This search concerns Ag2SnPbS4 (C2/m): which strain along [100] under uniaxial stress brings its volume per atom to 20.13 Å³, within 0.01 Å³? Each run is a calculation with PBEsol in VASP. Runs can be carried out at the following settings only: -1.6, -0.8, 0, +0.8 and +1.6 %.

The first run, at −1.6 %, gives 20.08 Å³.

As stretching a crystal usually gives it more volume, and the present result is too low, the setting −0.8 % lies on the appropriate side. Its run gives 20.13 Å³.

The result lies within the tolerance of the target value, so the search is complete after two runs.